## Setting the lattice parameter c of Sc3Ga2N5 (I4/mmm) by adjusting the share of Ga replaced by Al

The lattice parameter c of Sc3Ga2N5 (I4/mmm) should come to 21.696 Å, within 0.020 Å. Runs with PET-OMAD-S in UPET search for the share of Ga replaced by Al that gives it. Runs are possible only at 0, 25, 50, 75 and 100 %.

First run at 0 %: 21.892 Å. Because the first run already sits at the end of the available range and its result is too high, the search continues on the one remaining side with 50 %, which yields 21.798 Å. The last step went the right way but not far enough, so the next run goes further, to 100 %: 21.591 Å. Drawing a straight line through the last two results puts the target near 75 %. The closest available setting is 75 %, which gives 21.690 Å. The result is within tolerance, which ends the search after four runs.